Which of 9 crystals of three elements has an electronic permittivity of 3.7, within 0.2? Runs with PBEsol+U in the unnamed code test one candidate at a time. For each candidate, earlier calculations provide the band gap. These values are listed below.

```
candidate	structure	band gap (eV)
MgZnSe2	P3m1	1.647
CuScO2	P6_3/mmc	3.104
LiScO2	P6_3/mmc	3.775
LiCuS	half-Heusler	1.610
AlCuTe2	I-42d	1.501
ScAuO2	R-3m	1.794
ScAuO2	P6_3/mmc	1.874
LiScO2	R-3m	3.777
MgZnO2	R-3m	2.803
```

Among crystals of three elements, a larger band gap mostly goes with a lower electronic permittivity, according to earlier results. We use this to choose the next candidate.

1. The search starts with CuScO2. Result: 5.3.
2. Above the target. Next candidate: LiScO2 (R-3m), with a larger band gap of 3.777 eV. Result: 3.8.

This crystal is the one sought. The search ends.